# Adjusting pressure to set the density of Al2O3 (R-3c)

Target: density of Al2O3 (R-3c) equal to 4.11 g/cm³, tolerance 0.01 g/cm³. Variable: pressure. Method: PET-OMAD-S+D3(BJ). Program: UPET. Runs are available only at the following settings: 0, 2, 4 and 6 GPa.

First run: setting 0 GPa, result 4.01 g/cm³. Because pressure raises the density, and the value obtained so far is too low, the search moves to 4 GPa. This run gives 4.08 g/cm³. A straight line through the two most recent results crosses the target at approximately 5.7 GPa. Calculated at 6 GPa: 4.11 g/cm³. This value lies within the tolerance around the target of 4.11 g/cm³, so the search stops here.